We want the share of Rb replaced by Na at which RbMgF3 (cubic perovskite) has a mean nearest-neighbour distance of 2.14 Å. A tolerance of 0.01 Å is allowed. The runs use SevenNet-0 in SevenNet 0.13.0. Runs are possible only at 0, 25, 50, 75 and 100 %.

First run: 0 %. Result: 2.24 Å. The first run used the setting at one end of the range, and its value came out too high. Only settings on one side remain, so 50 % is next. It gives 2.18 Å. The linear estimate from the last two runs is about 83 %. We take 75 %, the closest available setting. The result is 2.16 Å. The last two runs define a straight line. It meets the target at roughly 100 %. At 100 %, the nearest setting, we get 2.14 Å. So 100 % is the answer. It gives 2.14 Å, which meets the target of 2.14 Å.